The task is to find the strain along [001] under uniaxial stress at which La2Zr2O7 (Fd-3m) has an effective electron mass of 0.97 mₑ. A deviation of 0.02 mₑ is allowed. Each run uses r2SCAN in VASP 6.6.1. The runs are limited to 0, +1.5, +3 and +4.5 %.

We start at 0 %. The result is 1.07 mₑ. The first run used the setting at one end of the range, and its result was too high. Only settings on one side of it are left. The next run uses +3 %. It gives 1.02 mₑ. We moved toward the target but did not reach it. We continue to +4.5 %. This gives 0.94 mₑ. Here the target of 0.97 mₑ lies between two neighbouring settings, +3 % and +4.5 %. Neither of their results is within the tolerance. Of the two, +4.5 % comes closest, at 0.94 mₑ. Interpolating linearly, the target would be met at about +3.9 %.